The task: find, among 15 crystals of four elements, a crystal whose Young's modulus equals 157.2 GPa to within 9.0 GPa. PBE calculations in VASP handle one candidate at a time.

We start from the mean nearest-neighbour distance of the candidates, which earlier calculations provide and the following table shows.

| candidate | mean nearest-neighbour distance (Å) |
|---|---|
| Li2TaSbO6 (R-3) | 1.98 |
| Zn5CdSe2S4 (P3m1) | 2.39 |
| K2Mg2SbP (P3m1) | 2.93 |
| BaSn2PbO6 (P4/mmm) | 2.24 |
| Al2GaInSb4 (P-4m2) | 2.72 |
| Al3Ga2Sb4As (Imm2) | 2.64 |
| Mg2ZnTe2S (P3m1) | 2.60 |
| Al2InSb2As (Cm) | 2.60 |
| ScInCdO4 (R3m) | 2.14 |
| Hg4TeSe2S (P3m1) | 2.69 |
| Li2NbVO6 (R-3) | 1.92 |
| HfTi2Si3C6 (P31m) | 1.94 |
| AlGa2In2P5 (R3m) | 2.43 |
| CaCdAsBr (Pmm2) | 2.72 |
| Zn3CdTe2Se2 (Cmm2) | 2.58 |

Among crystals of four elements, a larger mean nearest-neighbour distance mostly goes with a lower Young's modulus, according to earlier results. This guides our choice of candidates.

The first candidate is Li2NbVO6, and its Young's modulus comes out as 242.9 GPa.

Since the value is too high, we choose BaSn2PbO6, with a larger mean nearest-neighbour distance of 2.24 Å, and obtain 207.0 GPa.

Fitting a straight line to the last two results places the target at a mean nearest-neighbour distance of about 2.68 Å. Hg4TeSe2S, at 2.69 Å, is the closest of those left, and its result is 35.2 GPa.

A straight line through the last two results places the target at a mean nearest-neighbour distance of about 2.37 Å. Among the remaining candidates, Zn5CdSe2S4 comes nearest, with 2.39 Å, and gives 71.3 GPa.

The search uses four runs in total. Its results and its guiding rule narrow the mean nearest-neighbour distance down to the range between 2.24 Å and 2.39 Å. The list of untried candidates contains nothing in that range, so we end the search with BaSn2PbO6 as the closest case, at 207.0 GPa.